Here is our question. Which of 15 crystals that contain tin has a maximum zone-centre phonon frequency without LO shift of 688.3 cm⁻¹, within 20.0 cm⁻¹? We calculate the maximum zone-centre phonon frequency without LO shift for one candidate at a time, using MACE-MPA-0 in MACE. Before we start, let us look at what is known. Earlier calculations provide the bulk modulus of each candidate. The table lists them.

| candidate | structure | bulk modulus (GPa) |
|---|---|---|
| Cd4SnS5 | R-3m | 67.82 |
| Li2SnN2 | P-3m1 | 99.90 |
| Ga2Ni3Sn2 | Cm | 94.93 |
| Mg4HfSnO8 | C2/m | 137.44 |
| Fe9AuSn2 | Cmmm | 148.22 |
| MoSn2 | I4/mmm | 100.45 |
| Cd2GeSn2O8 | C2/m | 109.69 |
| HfAl2SnO6 | R3 | 158.98 |
| Ti2NiPtSn2 | R3m | 130.12 |
| NiAuSnSb | P3m1 | 87.86 |
| Hf3Sn3N8 | Imm2 | 163.52 |
| Sc2CoSn | P4/mmm | 83.13 |
| AgSnBi | R-3m | 28.30 |
| Ni4Ag2Au3Sn3 | P-3m1 | 111.59 |
| In3Au2PdSn6 | Cm | 46.30 |

The bulk modulus is a good guide here. For crystals that contain tin, earlier results show that a higher bulk modulus mostly means a higher maximum zone-centre phonon frequency without LO shift. We choose candidates with this in mind.

We start with Hf3Sn3N8. The calculation gives 718.2 cm⁻¹.

The result is above what we want. We turn to HfAl2SnO6, which has a lower bulk modulus of 158.98 GPa. Its calculation gives 695.7 cm⁻¹.

That is a match. The crystal meets the target of 688.3 cm⁻¹, and the search ends after two runs.